**Exercise: screening crystals that contain niobium by maximum zone-centre phonon frequency without LO shift**

Which of 12 crystals that contain niobium has a maximum zone-centre phonon frequency without LO shift of 579.62 cm⁻¹, within 20.00 cm⁻¹? The maximum zone-centre phonon frequency without LO shift is calculated with MACE-MPA-0 in MACE, one candidate at a time.

Earlier calculations give the mean nearest-neighbour distance of each candidate, listed in the table below.

| candidate | structure | mean nearest-neighbour distance (Å) |
|---|---|---|
| NbMo2 | Fmmm | 2.7191 |
| Na2TaNbO6 | C2 | 2.0656 |
| Li2NbOsO6 | R-3 | 1.9808 |
| TaNb2CN2 | P-6m2 | 2.2271 |
| HfNbSiGeO8 | Cm | 1.8840 |
| Ti2NbRu3 | P4/mmm | 2.6674 |
| Sr2NbAlO6 | I4/m | 2.0948 |
| NbMo | CsCl type | 2.8002 |
| ZrNbSi2O8 | P-4m2 | 1.8763 |
| Nb5Mo3 | P4/mmm | 2.7840 |
| KNbO3 | P4mm | 2.1162 |
| KNb2AlO6 | P4/mmm | 2.1915 |

Since earlier results for crystals that contain niobium show the maximum zone-centre phonon frequency without LO shift mostly falling as the mean nearest-neighbour distance rises, we choose candidates with this in mind. A calculation for KNbO3 comes first and yields 626.78 cm⁻¹. We are above the target, so we move to KNb2AlO6, with a larger mean nearest-neighbour distance of 2.1915 Å. Its result is 618.86 cm⁻¹. Drawing a straight line through the last two points, we expect the target near a mean nearest-neighbour distance of 2.5646 Å. The closest remaining candidate is Ti2NbRu3, at 2.6674 Å, which yields 300.42 cm⁻¹. From a straight line through the last two results we estimate a mean nearest-neighbour distance of 2.2501 Å. The nearest candidate left is TaNb2CN2, with 2.2271 Å, giving 488.57 cm⁻¹. Let us take stock. The rule behind the search, applied to the results we have, says the wanted crystal should have a mean nearest-neighbour distance from 2.1915 Å to 2.2271 Å. Checking the untried candidates shows that none has a value there. The search therefore finishes without a match, and the closest result is still KNb2AlO6's, at 618.86 cm⁻¹.